For RuWO4 (Cmmm), the biaxial strain in the (100) plane is sought at which the volume per atom comes to 10.434 Å³ (within 0.020 Å³). The runs use PBEsol in GPAW. Only the settings -2.25, -1.5, -0.75 and 0 % are available for runs.

A first run at 0 % yields 10.692 Å³. So far the value is too high, and stretching a crystal usually gives it more volume. Hence the next run uses -1.5 %. Result: 10.430 Å³.

This lies within the tolerance of the target, so no further run is needed. Total: two runs. Exactly 10.434 Å³ would lie at about -1.477 %, by interpolation between runs.